Finding the strain along [11-20] under uniaxial stress that sets the band gap of BN (P6_3/mmc)

The target is a band gap of 3.230 eV for BN (P6_3/mmc), with a tolerance of 0.007 eV. The strain along [11-20] under uniaxial stress is varied, and each setting is calculated with LDA in GPAW. Only the values -2.4, -1.2, 0, +1.2 and +2.4 % can be sampled in the calculations.

We start at 0 %. The result is 3.324 eV. The value is too high. With one run, the direction is not yet known. A second run at +1.2 % gives 3.281 eV.

From a straight line through the last two points, the target lies at about +2.6 %. The run at +2.4 % gives 3.232 eV. This meets the target of 3.230 eV within the tolerance. The search ends.